## The strain along [001] under uniaxial stress at which SiGe (Pmma) reaches a target minimum direct gap

At which strain along [001] under uniaxial stress does the minimum direct gap of SiGe (Pmma) come to 0.968 eV, within 0.010 eV? Calculations with G0W0@PBE in VASP 6.6.1 are used to answer this. Before these calculations, the crystal structures were relaxed with PBEsol. Calculations are available only at the following settings: -2.4, -1.6, -0.8 and 0 %.

At 0 %, the first run yields 1.083 eV.

The search proceeds to −1.6 % and obtains 0.967 eV. This follows from the first run, made at the edge of the range, having returned too high a value, which left only one side to explore.

With 0.967 eV at −1.6 %, the target is reached.

Interpolated between the runs, the setting for exactly 0.968 eV is about −1.586 %.